## Searching crystals of space group P4/mmm for a wanted elastic constant C11

This entry searches 13 crystals of space group P4/mmm for one with an elastic constant C11 of 197.84 GPa, allowing 20.00 GPa. I calculate candidates in turn with PET-OMAD-S, using UPET 0.3.1.

Earlier calculations provide the volume per atom for all candidates, listed here.

\begin{tabular}{lr}
\hline
candidate & volume per atom (Å³) \\
\hline
ZrAlC2 & 11.5 \\
AlGaRu2 & 13.2 \\
ScInN2 & 11.9 \\
CoRuSi2 & 11.4 \\
Li2PbAsN & 16.0 \\
YAl2InAs4 & 21.1 \\
Zn4InAs3 & 19.9 \\
Cs2InAgI6 & 40.3 \\
Y6SiPbC2 & 22.2 \\
Al5GaN6 & 8.5 \\
TiMoN2 & 9.6 \\
NbCu & 14.5 \\
TiRu5W4 & 14.4 \\
\hline
\end{tabular}

For crystals of space group P4/mmm, those whose volume per atom is larger have mostly had an elastic constant C11 that is lower, according to earlier results. That guides which candidate comes next.

1. First candidate: TiMoN2, with an elastic constant C11 of 438.35 GPa.
2. Since the value is too high, a larger volume per atom is needed. YAl2InAs4 has 21.1 Å³ and gives 128.58 GPa.
3. The last two results, on a straight line, call for a volume per atom near 18.5 Å³. Zn4InAs3 comes closest with 19.9 Å³ and gives 100.13 GPa.
4. Zn4InAs3 does not follow the rule of thumb: its result moved away from the target. So volume per atom is not the whole story. The search goes on. Since the value is too low, a smaller volume per atom is needed. NbCu has 14.5 Å³ and gives 214.75 GPa.

So this is the crystal that fits the target of 197.84 GPa. The search ends after four runs.